Finding a crystal with a chosen volume per atom among crystals of three elements

Which of 11 crystals of three elements has a volume per atom of 8.90 Å³, within 0.70 Å³? To answer this, candidates are calculated one after another with PET-MAD-S 1.6 in UPET 0.3.1. Below, the table lists the mean atomic mass of each candidate, which is already known.

```
candidate  structure  mean atomic mass (u)
Sb3Se2S        P-3m1                    93
Ag2GeS3       Cmc2_1                    64
GaIn4Sb5          Cm                   114
GaInO2      P6_3/mmc                    54
Hf2SiN4        I-42d                    63
SiGeO4        P2_1/c                    27
TiNb3N4         Imm2                    48
TaWC2           P3m1                    97
SiGeO4        P222_1                    27
MoTeS6        P4/mmm                    52
Zn3CdF8         C2/m                    38
```

Earlier results for crystals of three elements show that those with a higher mean atomic mass mostly have a larger volume per atom. This was used to guide the choice of the next candidate. For the first candidate, GaIn4Sb5, the result is 33.70 Å³. Because this is too high, we move to a lower mean atomic mass and calculate SiGeO4 (P2_1/c), whose mean atomic mass is 27 u. This gives 8.54 Å³. The search stopped here, since this crystal gives the required value within the tolerance.